The question is at which biaxial strain in the (001) plane the density of BaSrZrTiO6 (F-43m) reaches 5.68 g/cm³, within 0.01 g/cm³. Calculations with CHGNet 0.3.0 in the chgnet package answer it. Runs are possible only at the following settings: -2.4, -1.6, -0.8 and 0 %.

The first run is made at 0 %. It gives 5.52 g/cm³. Status: the value is too low. Known relation: stretching a crystal usually lowers its density. Next setting: -1.6 %. Result: 5.63 g/cm³. Drawing a straight line through the last two runs puts the target at about -2.33 %. The run is made at -2.4 %, as close as possible. It gives 5.68 g/cm³. This value is within the tolerance around the target of 5.68 g/cm³. The search is complete after three runs.

All runs from this protocol are collected in the following table. They appear in the order of execution.

```
strain (%)	density (g/cm³)
0	5.52
-1.6	5.63
-2.4	5.68
```